It is to be determined at which biaxial strain in the (10-10) plane the in-plane stress of GeSn2Se3 (P-3m1) reaches −1.17 GPa, within 0.20 GPa. This is answered by calculations with PET-OMAD-S in UPET. No setting other than -3, -1.5, +1.5 and +3 % can be used in a run.

Starting at +3 %, the first result is 2.14 GPa. The next setting is +1.5 %, since the value so far is too high and more stretching needs more tensile stress. The run with +1.5 % returns 1.09 GPa. A straight line through the last two runs reaches the target at about −1.7 %. The nearest available setting, −1.5 %, is used next and gives −1.08 GPa. This is within the tolerance around the target of −1.17 GPa, and the search is ended after three runs.